**A target formation energy among crystals of space group I4mm**

The aim is to find, among 10 crystals of space group I4mm, a crystal whose formation energy is -0.40 eV/atom within 0.04 eV/atom. Each candidate is calculated in turn with PBEsol in GPAW. Earlier calculations give the mean nearest-neighbour distance of each candidate, as listed below.

| candidate | mean nearest-neighbour distance (Å) |
|---|---|
| MoSiGe | 2.618 |
| TaNb3Ge4Bi2Sb2 | 2.755 |
| ScIrSi3 | 2.437 |
| CsKMnF4 | 2.304 |
| ZrMoSe5 | 2.397 |
| CoNiIrSi6 | 2.336 |
| CsPtGe3 | 2.748 |
| FeCo8Se3S5 | 2.198 |
| BaFe2BiP | 2.482 |
| ZrHf3Si4Se2S2 | 2.617 |

Among crystals of space group I4mm, a larger mean nearest-neighbour distance mostly goes with a higher formation energy, according to earlier results. The choice of candidate follows this.

1. The first candidate is CsKMnF4, and its formation energy comes out as -2.53 eV/atom.
2. That lies below the target. Choosing a larger mean nearest-neighbour distance leads to TaNb3Ge4Bi2Sb2, at 2.755 Å, which gives -0.28 eV/atom.
3. The last two results, joined by a straight line, suggest a mean nearest-neighbour distance of about 2.731 Å. Among the remaining crystals, CsPtGe3 at 2.748 Å is closest. It gives -0.21 eV/atom.
4. CsPtGe3 goes the wrong way, which shows that mean nearest-neighbour distance is not all that matters. The search continues from here. Since the value is too high, MoSiGe follows, with its smaller mean nearest-neighbour distance of 2.618 Å. The result is -0.40 eV/atom.

It is therefore the crystal that was sought, and no further candidates need checking.